The task is to find the biaxial strain in the (0001) plane at which the band gap of BiFeO3 (R3c) reaches 2.261 eV, within 0.008 eV. We answer this with mBJ calculations in VASP 6.6.1. We did not relax the structures with the same method. They had already been relaxed with PBEsol. Calculations are limited to this set: 0, +1.2, +2.4 and +3.6 %.

At 0 %, our first calculation gives 2.348 eV. The first run used the setting at one end of the range, and its result was already too high. That leaves only the settings on one side, so the next run uses +2.4 %, which gives 2.257 eV. That is close enough to 2.261 eV, and the search ends after two runs.